It is to be found which of 9 films with (110) faces reaches an ionisation energy of 5.7 eV to within 0.1 eV. For this, PBE+D3(BJ) calculations in Quantum ESPRESSO are run on one candidate at a time. The structures used here had been relaxed beforehand with r2SCAN.

For each candidate, the band gap has been determined in earlier calculations. These values are collected in the table below.

| candidate | crystal structure | film | band gap (eV) |
|---|---|---|---|
| NaNO2(110) | Imm2 | 14.8 Å | 2.355 |
| ZnF2(110) | rutile | 10.2 Å | 3.145 |
| LiF(110) | rock salt | 10.1 Å | 6.048 |
| Al7Sb2As5(110) | – | 14 Å, Sb at the surface | 0.377 |
| Al7As5P2(110) | – | 14 Å, P at the surface | 0.848 |
| AlAs(110) | – | 14 Å, As at the surface | 0.881 |
| GaAs(110) | zinc blende | 18.4 Å | 0.851 |
| AlN(110) | zinc blende | 4.6 Å | 1.644 |
| CdHgS2(110) | Pmn2_1 | 14.6 Å | 0.890 |

Among films with (110) faces, a larger band gap has mostly been found together with a higher ionisation energy in earlier results. The choice of the next candidate is guided by this.

A first calculation was made for ZnF2(110), giving 8.0 eV.

Since the result was too high, Al7As5P2(110) was chosen next for its smaller band gap of 0.848 eV. A value of 5.3 eV was obtained.

A linear estimate from the last two results places the target near a band gap of 1.188 eV. The closest remaining candidate is CdHgS2(110), at 0.890 eV, for which 5.7 eV was obtained.

The result matches the target, 5.7 eV, and this crystal is accepted. The search is completed after three runs.